Identifying a crystal with a given minimum optical phonon frequency among crystals with the wurtzite structure

The target is a minimum optical phonon frequency of 69 cm⁻¹ ± 10 cm⁻¹. Among 12 crystals with the wurtzite structure, candidates are calculated one by one using r2SCAN (GPAW).

The volume per atom of the candidates, known from previous calculations, is listed below.

```
candidate	volume per atom (Å³)
BP	11.683
GaAs	22.894
MgTe	33.798
BN	5.887
SiC	10.385
MgS	22.705
LiCl	20.608
BAs	13.683
HgTe	35.629
AlP	20.599
CdTe	35.053
CdS	25.319
```

Earlier results for crystals with the wurtzite structure show that a larger volume per atom mostly accompanies a lower minimum optical phonon frequency. This trend guides the choice of candidates.

The first calculation, for BN, yields 487 cm⁻¹. The next candidate, HgTe, has a larger volume per atom of 35.629 Å³, chosen because the last result was too high. Its result is 21 cm⁻¹. A linear estimate in volume per atom gives about 32.565 Å³. The best match left is MgTe (33.798 Å³), with 41 cm⁻¹. The last value lies below the target. Moving to a smaller volume per atom, CdS (25.319 Å³) is calculated, and 43 cm⁻¹ is obtained. The value falls short of the target. GaAs, whose volume per atom is smaller at 22.894 Å³, is calculated next. It gives 60 cm⁻¹. This crystal meets the criterion. The search ends after five runs.